**Progress on screening crystals of space group I4_1md by density**

The aim here is to find, among 11 crystals of space group I4_1md, one with a density of 6.7 g/cm³ to within 0.1 g/cm³. Each candidate gets its own PBEsol calculation in GPAW 26.7.0, one after the other. The table gives the known mean atomic mass of each candidate.

| candidate | mean atomic mass (u) |
|---|---|
| NbS | 62.48 |
| NbP | 61.94 |
| MoP | 63.46 |
| VS | 41.50 |
| TaP | 105.96 |
| CeAlGe | 79.91 |
| NbNO | 40.97 |
| CeAlSi | 65.06 |
| Al2S3 | 30.03 |
| TiS | 39.96 |
| YAlGe | 62.84 |

Earlier results for crystals of space group I4_1md show that those with a higher mean atomic mass mostly have a higher density. We use this to guide the choice.

The search opens with NbS. Its density is 6.9 g/cm³.

The value is too high, so we went for VS, which has a lower mean atomic mass of 41.50 u. It gives 5.4 g/cm³.

From the last two points, a straight line suggests a mean atomic mass of about 59.68 u. We picked NbP, the closest remaining candidate at 61.94 u, and got 6.6 g/cm³.

So this is the crystal we were looking for, and the search ends after three runs.